Using PBEsol in the unnamed code, we calculate the density of states near the Fermi level of 14 films with (11-20) faces one by one until a value of 1.1 states/eV per atom, within 0.1 states/eV per atom, turns up. We start from the mean nearest-neighbour distance of each candidate, known from earlier calculations:

```
candidate           crystal structure                    film  mean nearest-neighbour distance (Å)
ThAg2(11-20)                   P6/mmm                   4.8 Å                                3.046
Ti4C3N(11-20)                    R-3m                   4.5 Å                                2.086
V2Ru3Ge2(11-20)                   R3m                   4.1 Å                                2.363
HfTaNbC3(11-20)                  P3m1                   9.5 Å                                2.164
LiNiSO(11-20)                    P3m1                   4.5 Å                                1.960
Ti2InC(11-20)                P6_3/mmc                   6.2 Å                                2.248
ZrTiNbN3(11-20)                  P3m1                   7.7 Å                                2.058
Zr2Ti3W5C10(11-20)                  –  8 Å, Zr at the surface                                2.084
TiTaC(11-20)                     P3m1                   9.2 Å                                2.079
ThCu2(11-20)                   P6/mmm                  10.8 Å                                2.642
Si5C3(11-20)                     P3m1                   6.3 Å                                1.823
Zr2CS(11-20)                 P6_3/mmc                   6.8 Å                                2.306
Al2InAsN2(11-20)                 P3m1                   8.7 Å                                2.004
CoAg(11-20)                   WC type                   6.7 Å                                2.442
```

We choose candidates with one rule in mind: in earlier results for films with (11-20) faces, those with a larger mean nearest-neighbour distance mostly had a higher density of states near the Fermi level.

The calculation for V2Ru3Ge2(11-20), our first candidate, gives a density of states near the Fermi level of 0.9 states/eV per atom. That's too low, so next is a crystal with a larger mean nearest-neighbour distance: ThCu2(11-20), at 2.642 Å. It gives 0.9 states/eV per atom. The result is below the target, which points to a crystal with a larger mean nearest-neighbour distance. For ThAg2(11-20), with a mean nearest-neighbour distance of 3.046 Å, the value obtained is 1.2 states/eV per atom. The value is within the tolerance, so the search ends with this crystal after three runs.